# Step by step: choosing the biaxial strain in the (110) plane for a wanted volume per atom in Ga4InAs5 (I-4m2)

Using SevenNet-l3i5 in SevenNet 0.13.0, we will search for the biaxial strain in the (110) plane at which the volume per atom of Ga4InAs5 (I-4m2) comes to 24.666 Å³, allowing a deviation of 0.040 Å³. You cannot pick any value you like here. Runs are possible at -3, -2, -1 and 0 %, and at no other settings.

As a first run, we take 0 %. This gives 24.931 Å³. So far the value is too high. Since stretching a crystal usually gives it more volume, the next setting should lie on the side this points to, so we try -2 %. It gives 24.410 Å³. A straight line through the last two runs reaches the target at about -1.0 %. The nearest available setting is -1 %, which gives 24.675 Å³. This result is close enough to the target of 24.666 Å³, and the search stops here after three runs.